Among 11 films that contain cadmium, I looked for one with an ionisation energy of 4.0 eV to within 0.1 eV, running PBE in VASP 6.6.1 on one candidate after the other. Earlier calculations already provide the mean nearest-neighbour distance of all candidates:

```
candidate,crystal structure,film,mean nearest-neighbour distance (Å)
Cd3TeSeS(100),Imm2,6.6 Å,2.623
CaCdF4(100),Pmmn,5.8 Å,2.317
ZnCdHgS3(010),Cm,4.1 Å,2.351
CdTe(10-10),P3_221,5.3 Å,2.841
Zn4CdTeS4(010),R3m,8.0 Å,2.356
Zn2Cd2HgS5(11-20),R3m,4.1 Å,2.379
AlInCdO4(11-20),R3m,6.7 Å,1.979
CdSO4(100),Pmn2_1,6.6 Å,1.616
SrCd2Sb2(11-20),P-3m1,7.2 Å,2.971
CdPbTeSe(11-20),R3m,4.4 Å,2.706
Cd3TeSe2(11-20),P3m1,9.0 Å,2.668
```

For films that contain cadmium, earlier results link a larger mean nearest-neighbour distance to a lower ionisation energy in most cases. This is used to pick the next candidate.

First up is Cd3TeSeS(100). Its ionisation energy comes out at 5.4 eV. The result is above the target, so I moved to a crystal with a larger mean nearest-neighbour distance, namely CdTe(10-10) at 2.841 Å. It gives 5.1 eV. That is too high, so the next pick has a larger mean nearest-neighbour distance: SrCd2Sb2(11-20), with 2.971 Å. It gives 4.0 eV. That is within the tolerance, so this crystal is the one being looked for.